The question was which biaxial strain in the (100) plane brings the mean nearest-neighbour distance of CdSiAs2 (I-42d) to 2.4488 Å, give or take 0.0010 Å. I answered it with mBEEF runs in VASP 6.6.1. Keep in mind that the settings are limited to -1, 0, +1 and +2 %.

At 0 %, the result was 2.4344 Å. We are too low at this point. It is known that stretching a crystal usually moves its atoms apart. That points to +1 %, which gives 2.4418 Å.

A straight line through the last two runs reaches the target at about +1.9 %. The nearest available setting is +2 %. It gave 2.4491 Å. This lies within the tolerance of the target. The search took three runs.

All runs are in the table below, first to last.

| strain (%) | mean nearest-neighbour distance (Å) |
|---|---|
| 0 | 2.4344 |
| 1 | 2.4418 |
| 2 | 2.4491 |